# Selecting from crystals that contain titanium by mean nearest-neighbour distance

Calculations with r2SCAN in GPAW are used to search 10 crystals that contain titanium. The target is a mean nearest-neighbour distance of 1.65 Å, with a tolerance of 0.03 Å. One candidate is calculated at a time.

The mean atomic mass requires no new calculation. The table shows it for every candidate.

```
candidate	structure	mean atomic mass (u)
Ti2AlCu	P2_1/m	47
Ti4AlInN2	P-6m2	45
HfTiGe2	R-3m	93
HfTiMo2S8	C2/m	56
TiCo2SnO6	R3	38
Ti2FeCoSb2	R3m	76
TiSiO4	I-4	23
ZrTiV2Si8	C222	39
TiTaNbC3	Pm	60
Hf3TiNb2N6	P-3m1	71
```

Earlier results for crystals that contain titanium show a pattern. Those with a higher mean atomic mass mostly have a larger mean nearest-neighbour distance. This guides the choice of candidates.

A first calculation, for ZrTiV2Si8, gives a mean nearest-neighbour distance of 2.52 Å. This is too high. The next candidate should have a lower mean atomic mass. We take TiSiO4, with a mean atomic mass of 23 u. It gives 1.66 Å. With this result the target is met. The search ends here.